At which strain along [100] under uniaxial stress does the Fermi velocity of Ti2CN (P4/mmm) come to 5.91 ×10⁵ m/s, within 0.01 ×10⁵ m/s? We run PBE calculations in the unnamed plane-wave code to find out. At present the workflow accepts just the settings -1, 0, +1 and +2 %.

The first result is 5.94 ×10⁵ m/s, at 0 %. Since the value is too high and one point gives no direction, we make a second run at -1 %. It yields 5.97 ×10⁵ m/s. Drawing a straight line through the last two results, we expect the target at about +1.0 %. The closest setting we can use is +1 %, which gives 5.91 ×10⁵ m/s. The value is close enough to 5.91 ×10⁵ m/s, so no further runs follow.